# Locating a wanted band gap among crystals that contain indium

Which of the 13 crystals that contain indium reaches a band gap of 0.5 eV, within 0.1 eV, follows from calculations with PW91 in Quantum ESPRESSO, run for one candidate at a time. The crystal structures come from an earlier relaxation with a different method, PBEsol.

Below, the table shows the mean atomic mass of each candidate, available beforehand.

<table>
<tr><th>candidate</th><th>mean atomic mass (u)</th></tr>
<tr><td>AlInAsP (R3m)</td><td>61.9</td></tr>
<tr><td>AlInP2 (R3m)</td><td>50.9</td></tr>
<tr><td>ScInN2 (P-4m2)</td><td>46.9</td></tr>
<tr><td>K4TaInCl12 (R-3m)</td><td>48.8</td></tr>
<tr><td>InBi (P4/nmm)</td><td>161.9</td></tr>
<tr><td>GaInN2 (P4/mmm)</td><td>53.1</td></tr>
<tr><td>ScAlIn2O6 (R3)</td><td>39.8</td></tr>
<tr><td>Al4GaInP6 (C222)</td><td>39.9</td></tr>
<tr><td>InN (wurtzite)</td><td>64.4</td></tr>
<tr><td>InAs (zinc blende)</td><td>94.9</td></tr>
<tr><td>YGaIn2N4 (I-4)</td><td>55.5</td></tr>
<tr><td>In7Sb4P3 (R3m)</td><td>98.8</td></tr>
<tr><td>In2TeS (Fmmm)</td><td>97.3</td></tr>
</table>

Among crystals that contain indium, a higher mean atomic mass mostly goes with a smaller band gap, according to earlier results. The search uses this to choose candidates.

The first result, for In2TeS, is 0.0 eV.

Since the value lies below the target, the search picks InN, whose mean atomic mass of 64.4 u is lower. It gives 0.0 eV.

Too low. A candidate with a lower mean atomic mass follows, namely ScInN2 at 46.9 u, and yields 1.3 eV.

By a linear estimate, the target corresponds to a mean atomic mass of about 57.7 u. Of the candidates left, YGaIn2N4 with 55.5 u comes closest and returns 1.1 eV.

Too high. A candidate with a higher mean atomic mass follows, namely AlInAsP at 61.9 u, and yields 0.8 eV.

The search ends without a match. The results so far and the rule that guides the search place the wanted crystal at a mean atomic mass between 61.9 u and 64.4 u, but no untried candidate falls in that range. The closest result belongs to AlInAsP, at 0.8 eV.